Target: a transverse strain of 0.9 % for Ni2PdSi3 (P4mm), within 0.1 %. The setting to vary is the strain along [100] under uniaxial stress. All runs use MACE-MPA-0 in MACE. Settings are fixed in advance. They are -2, -1, +1 and +2 %, and runs are possible at these only.

A first calculation at +1 % gives -0.4 %. The value so far is too low. It is known that a crystal that is stretched in one direction usually shrinks across it. The next setting is therefore -1 %. It gives 0.4 %. A linear estimate from the last two runs points to about -2.2 %. The closest setting that can be used is -2 %. The result there is 0.9 %. The target is met. The search ends here, after three runs.